For CdTe (zinc blende), I searched for the share of Cd replaced by Mn that gives a net spin moment per atom of 1.2 μB, within 0.1 μB. The runs used r2SCAN in the unnamed code. The settings available to me are 25, 50, 75 and 100 %, and nothing in between.

At 100 %, the first result is 2.5 μB.

My first run sat at the very end of the available settings. Its value came out too high. So the search can only move in one direction. I ran 50 % next. The result is 1.2 μB. That result meets the target within the tolerance. No further runs are needed.